This record addresses the following question: which of 10 crystals that contain scandium has an effective electron mass of 1.044 mₑ, within 0.030 mₑ? The effective electron mass is calculated for one candidate at a time with PBEsol in VASP 6.6.1. Structural relaxation was carried out separately, with PBE, before the properties were computed.

Each candidate's band gap has already been calculated. The values are given in the table below.

```
candidate  structure  band gap (eV)
ScInN2          Amm2           0.79
Y2ScAlN4       P-42m           0.83
LaYSc2O6        P3m1           3.48
ScAlGa2N4      P-42m           2.36
ScAl2InN4         Pm           2.07
ScAlIn4N6         Cm           0.66
ScAlAs2          R3m           1.27
Sc4InN5         C2/m           0.68
Sc2P3H3O9     P6_3/m           4.61
YScAlN3           Cc           2.24
```

The search draws on a tendency seen in earlier results for crystals that contain scandium, where those with a larger band gap mostly also have a larger effective electron mass.

Calculated first, Y2ScAlN4 has an effective electron mass of 0.331 mₑ. This result is too low. A crystal with a larger band gap is therefore next. This is ScAlGa2N4, with a band gap of 2.36 eV. It gives 0.256 mₑ. ScAlGa2N4 moved the result away from the target, showing that the band gap is not all that matters. Since the result is below target, Sc2P3H3O9 is chosen for its larger band gap of 4.61 eV. It gives 1.880 mₑ. A linear estimate from the last two results places the target near a band gap of 3.45 eV. The closest remaining candidate is LaYSc2O6, at 3.48 eV, which yields 1.041 mₑ. As the result falls within the tolerance, this crystal is the one the search was for.